### Finding the biaxial strain in the (0001) plane that gives HfSiC2 (R3m) a chosen minimum direct gap

Our task is to find the biaxial strain in the (0001) plane for which the minimum direct gap of HfSiC2 (R3m) comes to 2.05 eV, allowing a deviation of 0.01 eV. The calculations are done with mBJ in VASP. Keep in mind that a different method, PBE, was used to relax the crystal structures before these calculations were done. The available settings are 0, +0.75, +1.5 and +2.25 %. Any answer therefore has to be one of these values.

The first run, at 0 %, gives 1.97 eV. We started at the edge of the range of settings. That result was too low, which left only the settings on one side as candidates. Of these, +1.5 % came next, with a result of 2.04 eV. The value is within the tolerance, which completes the search after two runs.